**Tuning the band gap of Li2Te (antifluorite) by pressure**

It is to be determined at which pressure the band gap of Li2Te (antifluorite) reaches 2.16 eV, within 0.01 eV. This is answered by calculations with PBEsol in Quantum ESPRESSO. Runs are restricted to the settings 0, 1.5, 3 and 4.5 GPa.

The search is started at 0 GPa, where 2.31 eV is found. Because the first run was placed at the end of the available range and its value was too high, the search is restricted to the settings on one side. The next run uses 1.5 GPa, and 2.24 eV is obtained. The last two runs are joined by a straight line, which meets the target at roughly 3.2 GPa. A run at 3 GPa, the nearest available setting, yields 2.17 eV. This is within the tolerance around the target of 2.16 eV, and the search is ended after three runs.